Minimum optical phonon frequency of ScInN2 (R-3m) as a function of biaxial strain in the (0001) plane

Target: a minimum optical phonon frequency of 137 cm⁻¹ for ScInN2 (R-3m), within 1 cm⁻¹. Setting varied: biaxial strain in the (0001) plane. Method: PBEsol in Quantum ESPRESSO. Keep in mind that the calculations are available at -3.6, -2.4, -1.2 and 0 % and at no other settings.

Run 1 is at 0 % and yields 133 cm⁻¹. We began at the edge of the range of settings, and the value fell short. The search can only continue on the remaining side, and the next candidate is −1.2 %, giving 137 cm⁻¹. This falls inside the tolerance, so no further runs are needed. In total the search took two runs.